Our aim is a band gap of 3.04 eV for ScAlN2 (P3m1), within 0.01 eV. The setting to vary is the strain along [11-20] under uniaxial stress, and each run is a PBEsol calculation in VASP. Runs can be done at -3.6, -2.4, -1.2 and 0 %, but not at any setting in between or beyond.

A first calculation at 0 % yields 3.22 eV. Starting at one end of the range gave a value above what we want. From here the search can only go one way, so we try -1.2 %. The result is 3.15 eV. From a straight line through the two latest results, the target should be reached at about -3.1 %. Running at -3.6 %, the nearest option, gives 3.04 eV. That meets the target: at -3.6 % the result is 3.04 eV, after three runs in total.